Which of 15 crystals of space group P-6m2 that contain molybdenum reaches a density of states near the Fermi level of 0.646 states/eV per atom, within 0.020 states/eV per atom? To answer this, the density of states near the Fermi level is calculated with r2SCAN in VASP, one candidate after another. Earlier calculations have already provided the mean nearest-neighbour distance for every candidate, and these values are collected below.

```
candidate  mean nearest-neighbour distance (Å)
TiCu2Mo                                  2.662
Ta2MoN3                                  2.210
TiMo2N3                                  2.151
NbNi6Mo                                  2.502
Zr3MoN4                                  2.234
NbPt6Mo                                  2.731
WMo3N4                                   2.164
W2MoC3                                   2.200
TiMo3N4                                  2.142
Ru3Mo                                    2.665
NbRh6Mo                                  2.697
Mo2AsP                                   2.479
Co6WMo                                   2.482
NbRuMoC                                  2.284
W4MoN5                                   2.180
```

The choice of candidates is guided by earlier results for crystals of space group P-6m2 that contain molybdenum, in which the density of states near the Fermi level is mostly higher where the mean nearest-neighbour distance is larger.

The search opens with NbRh6Mo, for which the density of states near the Fermi level comes to 0.690 states/eV per atom.

With the value too high, the next choice is TiCu2Mo, which has a smaller mean nearest-neighbour distance of 2.662 Å and gives 0.908 states/eV per atom.

The result for TiCu2Mo moved away from the target, contrary to the rule of thumb, which shows that the mean nearest-neighbour distance is not all that counts. The search nevertheless continues. With the value too high, the next choice is Mo2AsP, which has a smaller mean nearest-neighbour distance of 2.479 Å and gives 0.413 states/eV per atom.

Drawing a straight line through the two most recent results places the target near a mean nearest-neighbour distance of 2.565 Å, so NbNi6Mo, the closest of those left at 2.502 Å, is calculated next and yields 0.659 states/eV per atom.

With this result, the crystal in question is identified as the one that was sought, after four runs in total.